# Strain along [110] under uniaxial stress needed for a chosen volume per atom in Mn2ZnAu (P4/mmm)

For Mn2ZnAu (P4/mmm), we look for the strain along [110] under uniaxial stress that brings the volume per atom to 15.456 Å³, to within 0.005 Å³, using PBE calculations in VASP 6.6.1. The available settings are limited to 0, +0.75, +1.5 and +2.25 %.

We start at 0 %, which gives 15.385 Å³.

So far the result is too low, and stretching a crystal usually gives it more volume. That points to +1.5 %, and the run there gives 15.456 Å³. This is close enough to 15.456 Å³, and the search ends.